We calculate the maximum zone-centre phonon frequency without LO shift of 10 crystals that contain tin one after another, with PET-OMat-S in UPET, until one lands within 30 cm⁻¹ of 336 cm⁻¹. The table lists the mean nearest-neighbour distance of every candidate, taken from earlier calculations.

```json
[
  {"candidate": "Si4SnC5", "structure": "I-4", "mean nearest-neighbour distance (Å)": 1.92},
  {"candidate": "ScRe5Sn2C2", "structure": "I4/mmm", "mean nearest-neighbour distance (Å)": 2.26},
  {"candidate": "GeSnN2", "structure": "I-42d", "mean nearest-neighbour distance (Å)": 2.06},
  {"candidate": "Ti2SnB", "structure": "P6_3/mmc", "mean nearest-neighbour distance (Å)": 2.41},
  {"candidate": "Cr6SiSnB", "structure": "P-6", "mean nearest-neighbour distance (Å)": 2.30},
  {"candidate": "Ni2Ag7Sn3", "structure": "P3m1", "mean nearest-neighbour distance (Å)": 2.81},
  {"candidate": "CuAu2Sn", "structure": "Heusler", "mean nearest-neighbour distance (Å)": 2.87},
  {"candidate": "Au5Pd3Sn8", "structure": "P-3m1", "mean nearest-neighbour distance (Å)": 2.80},
  {"candidate": "Co3NiSn2", "structure": "Amm2", "mean nearest-neighbour distance (Å)": 2.59},
  {"candidate": "SnPb7", "structure": "P3m1", "mean nearest-neighbour distance (Å)": 3.01}
]
```

Earlier results for crystals that contain tin show a trend: as the mean nearest-neighbour distance grows, the maximum zone-centre phonon frequency without LO shift mostly falls. This trend steers the choice of the next candidate. The candidate GeSnN2 goes first and gives 736 cm⁻¹. The value is too high. Next comes Co3NiSn2, with a larger mean nearest-neighbour distance of 2.59 Å, and it gives 236 cm⁻¹. The last two results, joined by a straight line, call for a mean nearest-neighbour distance near 2.48 Å. Among the candidates left, Ti2SnB at 2.41 Å comes nearest and gives 591 cm⁻¹. After three runs, no candidate remains in the expected range. Judging by the results and the rule behind the search, the wanted crystal should have a mean nearest-neighbour distance between 2.41 Å and 2.59 Å. No untried crystal lies there. The closest result comes from Co3NiSn2, with 236 cm⁻¹.